### Selecting one of the films that contain antimony by its maximum atomic spin moment

The aim is to find, among 11 films that contain antimony, a crystal whose maximum atomic spin moment is 4.01 μB within 0.03 μB. Each candidate is calculated in turn with PBE in CP2K.

The table below gives the density of states near the Fermi level of each candidate. All values come from earlier calculations.

| candidate | crystal structure | film | DOS within 0.2 eV of the Fermi level (states/eV per atom) |
|---|---|---|---|
| Mn4Al2PbSb(100) | – | 10 Å, Pb at the surface | 0.8 |
| CrSb2(010) | Pnnm | 10.3 Å | 0.5 |
| LuTi2Ge2Sb(100) | – | 7 Å, Lu at the surface | 0.8 |
| MnPtSb(110) | – | 11 Å, Mn at the surface | 0.4 |
| Mn3Cu2Pt5Sb5(110) | – | 11 Å, Cu at the surface | 0.4 |
| Mn3Pt5Re2Sb5(110) | – | 11 Å, Re at the surface | 0.5 |
| Mn2AlSb(100) | – | 10 Å, Sb at the surface | 0.7 |
| Cr2SbAs(010) | – | 7 Å, Sb at the surface | 0.6 |
| Mn4Al2SbAs(100) | – | 10 Å, As at the surface | 0.6 |
| Sc2Mn3Pt5Sb5(110) | – | 11 Å, Sc at the surface | 0.3 |
| Mn4Al2BiSb(100) | – | 10 Å, Bi at the surface | 0.7 |

Earlier results are available for films that contain antimony. They show that the maximum atomic spin moment mostly falls as the density of states near the Fermi level rises, so a higher density of states near the Fermi level points to a smaller maximum atomic spin moment. This guides the selection.

1. The search starts with Mn4Al2BiSb(100), which gives 3.90 μB.
2. Too low a result calls for a lower density of states near the Fermi level. The candidate Cr2SbAs(010), at 0.6 states/eV per atom, gives 3.64 μB.
3. Contrary to the expected trend, Cr2SbAs(010) lies further from the target. The density of states near the Fermi level alone does not decide the outcome. Since the value is too low, CrSb2(010) is taken next for its lower density of states near the Fermi level of 0.5 states/eV per atom. The result is 4.02 μB.

The crystal therefore meets the target. No further candidates were examined.